Using PBEsol in the unnamed plane-wave code, we look for the strain along [11-20] under uniaxial stress at which the density of HfTiCN (R-3m) equals 9.849 g/cm³ to within 0.010 g/cm³. Keep in mind that calculations are available only at -2, -1, 0, +1 and +2 %, so the answer has to be one of these settings.

Starting at 0 %, we find 9.740 g/cm³. So far the result is too low. Recall that stretching a crystal usually lowers its density. Following that, we try −1 % next and obtain 9.795 g/cm³.

Fitting a straight line to the last two results suggests −2.0 %. Rounding to the nearest available setting, we run −2 % and get 9.851 g/cm³. This is within the tolerance, so the search stops here.